**Matching a target density of states near the Fermi level within a set of films that contain lanthanum**

The question here is which of 12 films that contain lanthanum has a density of states near the Fermi level of 1.069 states/eV per atom, within 0.050 states/eV per atom, where the density of states near the Fermi level is calculated with PBE in Quantum ESPRESSO one candidate at a time.

From previous calculations we already know the mean nearest-neighbour distance of each candidate. These values are listed here.

| candidate | crystal structure | film | mean nearest-neighbour distance (Å) |
|---|---|---|---|
| LaAl3Au(100) | I4mm | 4.4 Å | 2.7348 |
| La2Sb(100) | I4/mmm | 4.7 Å | 3.2281 |
| SrLaBi(100) | I4/mmm | 9.8 Å | 3.3631 |
| La2CuO4(100) | I4/mmm | 4.0 Å | 2.1184 |
| LaCuAg(11-20) | P-6m2 | 4.6 Å | 2.8302 |
| LaIr2Si2(100) | I4/mmm | 4.1 Å | 2.4518 |
| LaCoSi(100) | P4/nmm | 10.1 Å | 2.4775 |
| La2BiO2(100) | I4/mmm | 8.2 Å | 2.4811 |
| LaPd2As2(100) | I4/mmm | 8.7 Å | 2.6395 |
| LaZn2InAs(100) | P4/nmm | 4.7 Å | 2.7987 |
| Ca2LaY(0001) | – | 9 Å, Ca at the surface | 3.5479 |
| LaPd2Si2(100) | I4/mmm | 6.5 Å | 2.5825 |

Since earlier results for films that contain lanthanum show that those with a larger mean nearest-neighbour distance mostly have a higher density of states near the Fermi level, we let the mean nearest-neighbour distance guide which candidate comes next.

1. The search begins with LaZn2InAs(100), at 0.521 states/eV per atom.
2. Below target. A candidate with a larger mean nearest-neighbour distance is taken: La2Sb(100), mean nearest-neighbour distance = 3.2281 Å, giving 1.926 states/eV per atom.
3. Fitting a straight line through the two most recent results gives a mean nearest-neighbour distance of about 2.9662 Å, and the nearest remaining candidate, LaCuAg(11-20) at 2.8302 Å, yields 1.081 states/eV per atom.

This crystal therefore fulfils the search, which ends after three runs.